At which strain along [111] under uniaxial stress does the uniaxial stress of MgTe (rock salt) come to -1.52 GPa, within 0.20 GPa? Calculations with PBE+D3(BJ) in GPAW 26.7.0 answer the question. Runs exist only at the following settings: -2, -1, +1 and +2 %.

We start at +2 % and obtain 1.59 GPa. So far the result is too high. Because more stretching needs more tensile stress, the next run uses -1 % and obtains -0.80 GPa. A linear estimate from the last two runs puts the target near -1.9 %. We run at -2 %, the closest setting available, and obtain -1.60 GPa. The result is close enough to the target, and no further run is needed.